Using r2SCAN in the unnamed plane-wave code, we determined the biaxial strain in the (001) plane required for the in-plane stress of TiSi2C3 (I-4m2) to equal −4.00 GPa within 0.70 GPa. Runs are available at -2, -1, +1 and +2 % and at no other settings.

We began at +1 %, which yielded 3.49 GPa.

The value obtained so far was too high. Since more stretching needs more tensile stress, the next run used −1 %, which gave −3.74 GPa. With −3.74 GPa at −1 %, the target was met. In total, two runs were required.